**Selection from crystals that contain oxygen by density**

This search looked among 11 crystals that contain oxygen for one with a density of 3.58 g/cm³, within 0.20 g/cm³, calculating one candidate after another with PBEsol in VASP 6.6.1. Known values of the mean atomic mass for the candidates were as follows:

```
candidate           mean atomic mass (u)
RuWO5 (I4mm)                        52.1
Sb2PClO (P4/nmm)                    65.2
SnPbBi2O6 (R-3)                     84.0
TaInO4 (I4_1/amd)                   60.0
Ba2LaTaO6 (P4/mmm)                  69.1
TaAl3O7 (C222_1)                    34.0
BeSiCO (Pmm2)                       16.3
HfTa3Se5O3 (Pmm2)                   97.0
Lu2TiAlO6 (Fm-3m)                   52.1
LaTa2TlO7 (P4/mmm)                  74.3
BAsO4 (I-4)                         25.0
```

For crystals that contain oxygen, a higher mean atomic mass had mostly gone with a higher density in earlier results, and this was used to decide which candidate to try.

The search began with SnPbBi2O6, which gave 8.59 g/cm³. The value was above the target. A lower mean atomic mass was needed, and BAsO4, at 25.0 u, gave 3.57 g/cm³. Its result matched 3.58 g/cm³ within the tolerance, which made it the crystal looked for.